Runs with PBEsol in VASP are used to find the share of Sn replaced by Zn that brings the mean nearest-neighbour distance of SnTe (rock salt) to 2.9518 Å, within 0.0200 Å. The choice is limited to 0, 25, 50, 75 and 100 %, since runs are possible only there.

At 0 %, the first run gives 3.1458 Å. At the first setting, which lies at one end of those available, the value is too high. It follows that the next candidate is 25 %. This run gives 3.0743 Å. The last two runs, joined by a straight line, point to about 68 %. At 75 %, the nearest available setting, the value is 2.9165 Å. Since the results at 25 % and 75 % bracket the target, 50 % is tried next and gives 2.9937 Å. The search ends without a match. Settings 50 % and 75 % are neighbours whose results enclose 2.9518 Å, yet both miss the tolerance. The best available is 75 % (2.9165 Å), and interpolating between the two gives about 64 %.